### Screening crystals of space group R3m that contain oxygen for a chosen band gap

In this section I try to find which of 13 crystals of space group R3m that contain oxygen has a band gap of 3.526 eV to within 0.200 eV, calculating the band gap of one candidate after another with LDA in VASP 6.6.1.

For each of the candidates, the mean nearest-neighbour distance had already been calculated previously, and the values are listed below.

| candidate | mean nearest-neighbour distance (Å) |
|---|---|
| HfSi3O8 | 1.6315 |
| GaAgSO | 2.2818 |
| YInCdO4 | 2.1634 |
| PbTiO3 | 1.9923 |
| CuPdSeO | 2.0522 |
| GaAgSeO | 2.3453 |
| MgAlGa3CdO8 | 1.9533 |
| MgGaInO4 | 1.9687 |
| GaAgTeO | 2.5057 |
| BaSrZr2O6 | 2.1881 |
| MgScGaO4 | 1.9518 |
| SrCaPt3O8 | 2.0589 |
| CaHfO2F2 | 2.1196 |

Previous results for crystals of space group R3m that contain oxygen reveal a tendency for a larger mean nearest-neighbour distance to accompany a smaller band gap, and the candidates were chosen with this in mind.

I started with GaAgSO, and its band gap comes out as 0.000 eV. The value is below the target, so the search moves to a candidate with a smaller mean nearest-neighbour distance. This is MgScGaO4, whose mean nearest-neighbour distance is 1.9518 Å, and it gives 3.391 eV. Since this result lies within the tolerance, this crystal is the one being looked for, and the search was complete after two runs.